## How share of Ge replaced by Zr controls the volume per atom of HfSi2Ge3N8 (Pm)

The task: find the share of Ge replaced by Zr at which the volume per atom of HfSi2Ge3N8 (Pm) comes to 13.705 Å³, within 0.100 Å³. The runs use PBE in VASP 6.6.1. We may pick from 0, 33.3, 66.7 and 100 %. No other setting can be run.

We start at 100 %. The result is 14.598 Å³. At the end of the range, the first run gave a value that is too high. That leaves settings on one side only. Next is 33.3 %, which gives 13.443 Å³. The target lies between the results at 33.3 % and 100 %. So 66.7 %, between the two, comes next. It gives 14.136 Å³. At this point the search stops. Neither 33.3 % nor 66.7 % is within the tolerance, although 13.705 Å³ lies between their results. The two are neighbours. Closest is 33.3 %, with 13.443 Å³. Interpolating linearly gives about 46 % for the target.